# Target transverse strain for Si2SnO6 (C2): search over strain along [100] under uniaxial stress

At which strain along [100] under uniaxial stress does the transverse strain of Si2SnO6 (C2) reach -0.13 %, within 0.02 %? We answer this with PBE calculations in VASP. The available runs cover -1, -0.5, +0.5 and +1 % and no other settings.

A first run at +1 % yields -0.23 %.

The value so far is too low. Since a crystal that is stretched in one direction usually shrinks across it, the next run moves to -0.5 %. It gives 0.13 %.

A linear estimate from the last two runs puts the target near +0.58 %. We run at +0.5 %, the closest available setting, and obtain -0.12 %.

The result is close enough to -0.13 %, and no further runs are needed.